The strain along [11-20] under uniaxial stress at which SnSe2 (CdI2 type) attains a chosen minimum direct gap

We ask at which strain along [11-20] under uniaxial stress the minimum direct gap of SnSe2 (CdI2 type) reaches 1.39 eV, within 0.01 eV, and answer this with HSE06 calculations in PySCF. Structural relaxation was carried out separately, with PBE+D3(BJ), ahead of these calculations. Runs are available at 0, +0.75, +1.5 and +2.25 % and at no other settings.

At +1.5 %, the starting point, the result is 1.22 eV.

Since the result is too low and one run alone does not show the direction, a second run followed at +2.25 %. It yields 1.14 eV.

Following a straight line through the two most recent runs, we expect the target around −0.09 %. At 0 %, the nearest available setting, we obtain 1.39 eV.

The result falls within the tolerance, so this setting is the one we keep.